Searching crystals of space group Cmmm for a target formation energy

The goal is a formation energy of −1.053 eV/atom, within 0.040 eV/atom, among 9 crystals of space group Cmmm. Each candidate is calculated in turn, using optB88-vdW in SIESTA 5.4.2.

For each candidate, the mean nearest-neighbour distance from earlier calculations is as follows.

```
candidate   mean nearest-neighbour distance (Å)
Zn2PbO4                                  2.0073
Zn2SiO4                                  1.8386
LiTa2AgS6                                2.4885
ZrTi2NbSi4                               2.6431
Zn2GeO4                                  1.9253
Zn2SnO4                                  1.9867
ZrSi                                     2.7449
Al3InN4                                  2.0953
Ta2CuAgS6                                2.4676
```

The choice is guided by earlier results for crystals of space group Cmmm: where the mean nearest-neighbour distance is larger, the formation energy is mostly higher as well.

First up is Zn2GeO4: −1.618 eV/atom.

Too low. Moving to a larger mean nearest-neighbour distance, we try Al3InN4 (2.0953 Å) and get −1.080 eV/atom.

That matches the target of −1.053 eV/atom, and the search among crystals stops here.